Minimum direct gap of crystals that contain lead: selection of a candidate

Which of 10 crystals that contain lead has a minimum direct gap of 0.43 eV, within 0.04 eV? Candidates are calculated one at a time with PBEsol in GPAW. The table below lists the mean nearest-neighbour distance of each candidate, taken from earlier calculations.

| candidate | mean nearest-neighbour distance (Å) |
|---|---|
| BeCd2PbSe4 (Pmm2) | 2.4646 |
| Cd2PbS3 (Imm2) | 2.5616 |
| Sn2PbTe2Se (P3m1) | 3.0708 |
| HgPbSe2 (P3m1) | 2.7220 |
| HgPb2SeS2 (P3m1) | 2.8727 |
| CdPb4SeS4 (Cm) | 2.8276 |
| PbO2 (rutile) | 2.1683 |
| PbS (rock salt) | 2.9468 |
| Cd2Pb2Te3Se (P3m1) | 2.8605 |
| SiPbS3 (R3c) | 2.2202 |

The choice was guided by earlier results for crystals that contain lead, in which a larger mean nearest-neighbour distance mostly comes with a smaller minimum direct gap.

Sn2PbTe2Se is calculated first. Its minimum direct gap is 0.17 eV.

The value is under the target. Next is PbS, whose mean nearest-neighbour distance is smaller, at 2.9468 Å. The result is 0.24 eV.

A straight line through the last two results puts the target at a mean nearest-neighbour distance of about 2.6102 Å. Of the crystals left, Cd2PbS3 comes nearest, at 2.5616 Å, and gives 1.83 eV.

From the last two results, a linear estimate gives roughly 2.9008 Å for the mean nearest-neighbour distance. The candidate left that comes nearest is HgPb2SeS2 (2.8727 Å). It gives 0.45 eV.

This is the crystal being searched for, and the search ends after four runs.